Calculations with PET-OMAD-S in UPET 0.3.1 are run on one candidate at a time to find which of 15 crystals that contain antimony has a shear modulus of 22.1 GPa, within 0.6 GPa.

The mean nearest-neighbour distance of each candidate, from earlier calculations, is listed below.

| candidate | structure | mean nearest-neighbour distance (Å) |
|---|---|---|
| In3CuSb2Se2 | P-4m2 | 2.63 |
| AlIn3Sb3N | Pmm2 | 2.54 |
| Al6SbAs4P | R3 | 2.44 |
| AlSb | zinc blende | 2.67 |
| B4Sb2AsP | Cm | 2.06 |
| AlGa2SbP2 | I-4m2 | 2.42 |
| Al3GaSbAs3 | R3m | 2.49 |
| Ga2InSbAs2 | I-4m2 | 2.54 |
| GaIn2Sb3 | I-4m2 | 2.74 |
| Li2PdSb | F-43m | 2.73 |
| Al3GaSb2As2 | Fmm2 | 2.53 |
| Y3Sc2InSb6 | P3m1 | 2.98 |
| Ga5SbAs4 | I-4m2 | 2.48 |
| AlGa2In2SbAs4 | Cm | 2.50 |
| Al4SbAs2N | Pmm2 | 2.30 |

Among crystals that contain antimony, a larger mean nearest-neighbour distance has mostly gone with a lower shear modulus in earlier results. The choice follows this. Starting with Li2PdSb, the calculated shear modulus is 27.0 GPa. That is too high. The next candidate has a larger mean nearest-neighbour distance: GaIn2Sb3 (2.74 Å), which gives 22.1 GPa. The search ends with this crystal, which meets the target after two runs.